**Finding the strain along [010] under uniaxial stress that gives Li4Nb3Mn3Te2O16 (Cm) a chosen uniaxial stress**

Calculations with PET-OMat-S in UPET 0.3.1 are used to answer one question: at which strain along [010] under uniaxial stress does Li4Nb3Mn3Te2O16 (Cm) reach a uniaxial stress of 3.15 GPa, within 0.30 GPa? Runs can only be made at -2.4, -1.2, +1.2 and +2.4 %.

The search begins at +1.2 %, and this run gives 1.60 GPa. Here the result is too low. Since more stretching needs more tensile stress, we can tell where to look rather than guess. The next run uses +2.4 %, and it yields 3.12 GPa. This is within the tolerance of the target, so the search ends after two runs.